This search looks for the biaxial strain in the (0001) plane that brings the minimum direct gap of Ga3PO7 (R3m) to 3.00 eV, with a tolerance of 0.02 eV, using PBE calculations run in VASP 6.6.1. The calculations are restricted to the following settings: 0, +1, +2 and +3 %.

A first calculation at +2 % gives a value of 2.90 eV. The value is below the target. Since one run alone does not indicate the direction, we try +3 %, which gives 2.79 eV. Based on a linear estimate through the last two runs, the target should lie at about +1.1 %. At +1 %, the nearest available setting, the result is 3.00 eV. This is within the tolerance, and the search ends with three runs in total.